Take 13 crystals that contain palladium. We look for a mean nearest-neighbour distance of 2.62 Å, with a tolerance of 0.01 Å. We calculate one crystal after another with PBEsol in GPAW 26.7.0. Before any run, we have the mean atomic mass of each candidate. It is listed below.

```
candidate              mean atomic mass (u)
FeNiPdRh (Pmmm)                          81
AlFeCo3Pd3 (P-4m2)                       72
Pd3Pt3Sb2 (I-4m2)                       144
Fe5Co3Pd2 (P4/mmm)                       67
AgAu4Pd (P-6m2)                         167
InAuPd (half-Heusler)                   139
PdBi2 (I4/mmm)                          175
LaFePdGe2 (F222)                         89
Zr3Pd4Si2 (P-62m)                        84
FePd2Pt (Pmmm)                          116
FeCoCuPd (Pmmm)                          71
Ti3CoPd2Ge3 (Amm2)                       70
PdSbS (P2_13)                            87
```

Among crystals that contain palladium, earlier results link the two properties. A higher mean atomic mass mostly comes with a larger mean nearest-neighbour distance. That guides the next choice.

1. We start with Zr3Pd4Si2. The result is 2.56 Å.
2. Below target. We go to LaFePdGe2, with its higher mean atomic mass of 89 u, and get 2.62 Å.

This is close enough to 2.62 Å. So this crystal is the one we wanted.